Here the question is which of 13 crystals that contain lithium gives a maximum zone-centre phonon frequency without LO shift of 648 cm⁻¹. A deviation of 20 cm⁻¹ is allowed. The maximum zone-centre phonon frequency without LO shift is calculated candidate by candidate, using PET-OMat-S in UPET 0.3.1. Earlier calculations give the volume per atom of each candidate. The table lists them.

| candidate | volume per atom (Å³) |
|---|---|
| Li4InAgGe2 (R-3m) | 16.312 |
| LiCdAuSn (F-43m) | 19.917 |
| Li2NiP2O7 (Imma) | 12.798 |
| LiAgGe2B2 (P-3m1) | 14.750 |
| CaLiGa (P-6m2) | 23.533 |
| LiMn2NiSb2 (R3m) | 18.139 |
| LiSbTe2 (R-3m) | 28.773 |
| LiTiFePt (F-43m) | 13.316 |
| Li4BrCl3 (C2/m) | 18.006 |
| Li6LaSc (R-3m) | 22.923 |
| LiAlS2 (P6_3/mmc) | 19.718 |
| LiNi3C (Pm-3m) | 10.463 |
| Li2AlAg (F-43m) | 15.677 |

Earlier results cover crystals that contain lithium. In them, the maximum zone-centre phonon frequency without LO shift is mostly lower where the volume per atom is larger. This helps decide which candidate to try. CaLiGa is calculated first. The result is 323 cm⁻¹. Too low. The next candidate needs a smaller volume per atom. That is Li4BrCl3, at 18.006 Å³. Its result is 380 cm⁻¹. This lies below the target. A smaller volume per atom should help. Li2NiP2O7 is taken next, with a volume per atom of 12.798 Å³. The result is 1146 cm⁻¹. The last two results define a straight line. That line meets the target at a volume per atom near 16.184 Å³. So Li4InAgGe2 is next, at 16.312 Å³. It yields 350 cm⁻¹. Draw a straight line through the last two results. It reaches the target near a volume per atom of 14.996 Å³. The closest remaining candidate is LiAgGe2B2, with 14.750 Å³. Its result is 657 cm⁻¹. This crystal meets the target of 648 cm⁻¹. The search is complete.